Using MACE-MPA-0 in MACE, we calculate the Young's modulus of 10 crystals of space group R-3m one at a time until one reaches 385.1 GPa, within 8.0 GPa.

The following table gives the volume per atom of every candidate, as found in earlier calculations.

| candidate | volume per atom (Å³) |
|---|---|
| TaCrC2 | 9.715 |
| Sn3PbS4 | 25.636 |
| Ir4SiGe | 15.594 |
| Ta2Al3Cu | 15.008 |
| LaTlS2 | 29.909 |
| ThB2C | 12.532 |
| LaTlSe2 | 33.067 |
| HfVO4 | 10.086 |
| LaTlTe2 | 38.919 |
| Sc2Hf2InN5 | 13.524 |

To decide which candidate to try, we rely on earlier results for crystals of space group R-3m, in which those with a larger volume per atom mostly have a lower Young's modulus.

Beginning with Sn3PbS4, we find a Young's modulus of 57.9 GPa.

The result is too low, so we pick HfVO4, which has a smaller volume per atom of 10.086 Å³. Its calculation gives 240.3 GPa.

Since the result is below the target, we turn to a crystal with a smaller volume per atom, namely TaCrC2 (9.715 Å³). It gives 390.5 GPa.

The search is thus finished after three runs, since this crystal is the one we set out to find.